## Screening crystals that contain aluminium by maximum zone-centre phonon frequency without LO shift: a guide for beginners

This search asks which of 11 crystals that contain aluminium reaches a maximum zone-centre phonon frequency without LO shift of 335.06 cm⁻¹, with a tolerance of 20.00 cm⁻¹. The calculations use PET-OMat-S in UPET 0.3.1 and treat the candidates one by one. For each candidate the mean atomic mass is known in advance, as the following table shows.

```
candidate    structure  mean atomic mass (u)
LaScAl2O6        I-42m                  33.4
Al3NiCuRh         P4mm                  51.0
Al8Ni5Cu2Ru       Cmmm                  46.1
Al4GaBN6          P3m1                  22.7
NbCrAlC         P6_3mc                  46.0
CaYAl8            Cmmm                  34.5
Al4As2PN            Cm                  37.8
AlCoCu            I4mm                  49.8
AlGa2In3As6       P3m1                  80.0
TiTaAl3Co3       P-4m2                  60.8
Al4AsP3           Amm2                  34.5
```

We can let earlier results guide the search. Among crystals that contain aluminium, those with a higher mean atomic mass have mostly shown a lower maximum zone-centre phonon frequency without LO shift. For CaYAl8, the first candidate, the result is 401.03 cm⁻¹. Since the result is too high, the next candidate should have a higher mean atomic mass. Al4As2PN, at 37.8 u, gives 619.07 cm⁻¹. With Al4As2PN, the value went the wrong way, so the mean atomic mass cannot be the only thing that counts. The search goes on. Since the result is too high, the next candidate should have a higher mean atomic mass. TiTaAl3Co3, at 60.8 u, gives 389.70 cm⁻¹. To bring the value down toward the target, we pick a crystal with a higher mean atomic mass, namely AlGa2In3As6 with 80.0 u. It yields 339.05 cm⁻¹. With this result we have found the crystal we were after, and no further calculations are needed. In total, the search for 335.06 cm⁻¹ took four runs.